How to find the biaxial strain in the (001) plane that gives Ge7Sn (Pmm2) a wanted mean nearest-neighbour distance

We want to find the biaxial strain in the (001) plane at which Ge7Sn (Pmm2) has a mean nearest-neighbour distance of 2.4859 Å, allowing 0.0010 Å either way. Each run is a calculation with GFN1-xTB in tblite. Runs are available at -1.6, -0.8, 0, +0.8 and +1.6 % and at no other settings.

We start at 0 % and get 2.5032 Å.

A value that is too high can be corrected with some basic physics: stretching a crystal usually moves its atoms apart. So we move to -1.6 %. This gives 2.4855 Å. We are now close enough to the target of 2.4859 Å, and the search is complete after two runs.